**La4Ni3O8 (I4/mmm): the pressure required for a given change in volume per atom**

What pressure brings the change in volume per atom of La4Ni3O8 (I4/mmm) to -2.51 %, within 0.20 %? This was settled by calculations with PBEsol, using VASP 6.6.1. Only 2, 4, 6 and 8 GPa are available as settings for these runs.

At 2 GPa, the first run gave -1.26 %. Since the first run already used an extreme setting and its value came out too high, the search could only continue in one direction. The next run was made at 4 GPa, which gave -2.44 %. With this result the target of -2.51 % is reached within the tolerance, and the search was ended after two runs.